**Candidates among crystals that contain cadmium with a prescribed volume per atom**

Which of 12 crystals that contain cadmium has a volume per atom of 25.382 Å³, within 0.600 Å³? Candidates were calculated one after another with optB88-vdW in SIESTA. Known values of the mean atomic mass for all candidates are given in the following table.

| candidate | structure | mean atomic mass (u) |
|---|---|---|
| CdCl2 | CdI2 type | 61 |
| CdSnO3 | C2/m | 56 |
| CdS | wurtzite | 72 |
| Zn2CdO3 | P6_3mc | 49 |
| GaCdS2Cl | P2/m | 56 |
| MgCdTe2 | R3m | 98 |
| CdPSe3 | R-3 | 76 |
| Cd4TeSe2S | Pmm2 | 96 |
| Mg2Cd2TeS3 | P3m1 | 62 |
| Cd3Se2S | I-4m2 | 88 |
| CdS | zinc blende | 72 |
| Cd4Se3S | Pmm2 | 90 |

Guided by earlier results for crystals that contain cadmium, candidates were chosen on the basis that a higher mean atomic mass mostly goes with a larger volume per atom among them.

For Zn2CdO3, the first candidate, the calculated volume per atom is 13.456 Å³. With the value below the target, we turned to Cd3Se2S, whose mean atomic mass is higher at 88 u, giving 28.405 Å³. Following the linear estimate of about 80 u for the mean atomic mass, the next candidate was CdPSe3 (76 u), which yields 24.886 Å³. Since its value matches the target of 25.382 Å³ within the tolerance, this crystal is the one that was looked for.